This search looks for the share of Se replaced by S that brings the volume per atom of SrSe (rock salt) to 28.41 Å³, within 0.20 Å³, using r2SCAN in VASP 6.6.1. Possible settings: 0, 25, 50, 75 and 100 % only.

Starting at 0 %: 30.92 Å³. Result too high at the extreme setting used first. Only one side is left to try, starting with 25 %: 30.11 Å³. A straight line through the last two runs reaches the target at about 77 %. The nearest available setting is 75 %, which gives 28.47 Å³. This is within the tolerance, so the search ends.